**Searching crystals that contain indium for a target minimum direct gap**

The question is which of the 13 crystals that contain indium reaches a minimum direct gap of 0.521 eV within 0.050 eV. Each candidate gets its own calculation with LDA (VWN) in FLEUR. The structures were not relaxed with the method used here. They were relaxed with PBE+D3(BJ) first.

The candidates and their known mean atomic mass are as follows:

| candidate | mean atomic mass (u) |
|---|---|
| InAuBr4 (C2/m) | 105 |
| GaInSe2 (P6_3mc) | 86 |
| InSbTeSe2 (R3m) | 104 |
| In2BrClO2 (Pmm2) | 63 |
| In2SeS (Pm) | 85 |
| InSe (C2/m) | 97 |
| InAgCl4 (C2/m) | 61 |
| In2S3 (P-3m1) | 65 |
| Ga3InSe2S2 (P3m1) | 68 |
| GaInSeS (P-6m2) | 74 |
| InSbSe3 (R3m) | 95 |
| InS (P-6m2) | 73 |
| LiInBr4 (Cmmm) | 74 |

Earlier results for crystals that contain indium show that a higher mean atomic mass mostly goes with a smaller minimum direct gap. This guides the choice among the candidates.

The first calculation, for Ga3InSe2S2, gives 0.699 eV. The value is too high. So the next pick is InS, whose mean atomic mass is higher, at 73 u. It gives 0.490 eV. Its value meets the target of 0.521 eV. This is the crystal that was looked for.